## HfNb2MoC4 (C2/m): setting the transverse strain by strain along [001] under uniaxial stress

For HfNb2MoC4 (C2/m), the strain along [001] under uniaxial stress is varied until the transverse strain reaches 0.213 %, within 0.040 %. Each value comes from r2SCAN in VASP 6.6.1. The calculations can be run at -1.5, -0.75, +0.75 and +1.5 % and at no other settings.

We start at +0.75 % and obtain -0.190 %.

The current result is too low, and a crystal that is stretched in one direction usually shrinks across it. The search therefore moves to -0.75 % and obtains 0.196 %. The result lies within the tolerance, and the search ends after two runs.